The question is which biaxial strain in the (0001) plane brings the minimum direct gap of PtSnSeS3 (P3m1) to 1.27 eV, within 0.01 eV. It is answered by PBE+D3(BJ) calculations carried out with GPAW 26.7.0. Runs are available at -0.8, 0, +0.8 and +1.6 % and at no intermediate or further settings.

Starting at 0 %, the calculated value is 1.21 eV. Too low a value was obtained. With only one run the direction is unknown, so a second one is done at +0.8 %. It gives 1.15 eV.

From the last two runs, a linear estimate gives roughly -0.80 %. The next run is therefore at -0.8 %, the nearest possible setting, and gives 1.27 eV. The result is within the tolerance, which ends the search. In total, three runs were needed.

All runs described above are summarised in the following table in chronological order.

| strain (%) | minimum direct gap (eV) |
|---|---|
| 0 | 1.21 |
| 0.8 | 1.15 |
| -0.8 | 1.27 |